The question is at which biaxial strain in the (001) plane the minimum direct gap of Si3GeO8 (C2/m) reaches 3.964 eV, within 0.010 eV. We answer it with PBEsol calculations in Quantum ESPRESSO 7.5. Runs exist for -0.5, 0, +0.5 and +1 %. Those are the only settings we can pick from.

So first we try 0 %. That gives 3.870 eV. We're below the target, and from one run we can't see which way to go. The next run, at +0.5 %, gives 3.778 eV.

If we draw a straight line through the last two runs, it reaches the target at about −0.51 %. The nearest setting we can use is −0.5 %, and that gives 3.969 eV. Since this is within the tolerance of the target value, there is no need for another run.